Which of 14 crystals of space group R-3c that contain oxygen has a density of 4.151 g/cm³, within 0.200 g/cm³? We calculate the density one candidate at a time with SevenNet-0 in SevenNet 0.13.0. For each candidate, the mean atomic mass is already available, as shown in the following table.

\begin{tabular}{lr}
\hline
candidate & mean atomic mass (u) \\
\hline
In2O3 & 55.53 \\
Al2O3 & 20.39 \\
Ga2O3 & 37.49 \\
LuYO3 & 62.37 \\
KBe2BO3F2 & 17.10 \\
Ba4ZrO6 & 66.96 \\
LiOsO3 & 49.03 \\
Tl2O3 & 91.35 \\
FeBO3 & 22.93 \\
NiCO3 & 23.74 \\
MgCO3 & 16.86 \\
Ti2O3 & 28.75 \\
AlInO3 & 37.96 \\
SrNbO3 & 45.70 \\
\hline
\end{tabular}

The choice of candidates was guided by earlier results for crystals of space group R-3c that contain oxygen, in which a higher mean atomic mass mostly came with a higher density.

We begin with Ti2O3, which gives 4.520 g/cm³. With the result too high, the search moves to FeBO3, whose mean atomic mass of 22.93 u is lower, and obtains 4.090 g/cm³. With 4.090 g/cm³, FeBO3 meets the target of 4.151 g/cm³, and the search ends after two runs.